This section determines the share of N replaced by C that brings the lattice parameter c of TaNbN2 (Pmm2) to 5.073 Å, to within 0.002 Å, using PBEsol as implemented in VASP. Calculations are available only at the settings 0, 6.25, 12.5 and 25 %.

The search begins at 6.25 %, where the result is 5.087 Å. The value is above the target, and one result alone does not indicate the direction to go. A second run at 0 % gives 5.074 Å. Since this value is within the tolerance of the target value, no further runs are needed.